Searching films that contain iridium for a given surface energy

The question is which of 9 films that contain iridium reaches a surface energy of 1.12 J/m², give or take 0.09 J/m². Each candidate gets its own PBEsol calculation in VASP 6.6.1. Let's start from what we have: the mean nearest-neighbour distance of every candidate, known from earlier calculations.

```
candidate        crystal structure    film  mean nearest-neighbour distance (Å)
Al2FeIr(110)               Heusler   6.2 Å                                2.513
CoIr2(001)                    C2/c   8.6 Å                                2.570
IrRu3(100)                    Imm2   5.4 Å                                2.534
VIr(110)                    P4/mmm   7.7 Å                                2.594
CdCoIrSi(110)                 P4mm   6.0 Å                                2.452
IrRuSi4(11-20)                R-3m   5.7 Å                                2.403
ZrTaIr2Si2(100)             Pmn2_1   3.9 Å                                2.483
IrMo(001)                     Pmma  14.4 Å                                2.686
TiIrO4(010)                   Cmmm   6.5 Å                                1.907
```

Earlier results for films that contain iridium show that those with a larger mean nearest-neighbour distance mostly have a higher surface energy. We can use that to guide the choice.

The first candidate is CdCoIrSi(110), which gives 1.87 J/m². Too high. Next is IrRuSi4(11-20), whose mean nearest-neighbour distance is smaller at 2.403 Å, and it gives 1.57 J/m². The value being too high, the search turns to TiIrO4(010), which has a smaller mean nearest-neighbour distance (1.907 Å). Its calculated value is 0.93 J/m². Think of it as a window on mean nearest-neighbour distance, from 1.907 Å up to 2.403 Å. The results so far, together with the rule behind the search, say the crystal for 1.12 J/m² belongs in there. No candidate we still have untried is inside the window. TiIrO4(010) is the closest, with 0.93 J/m².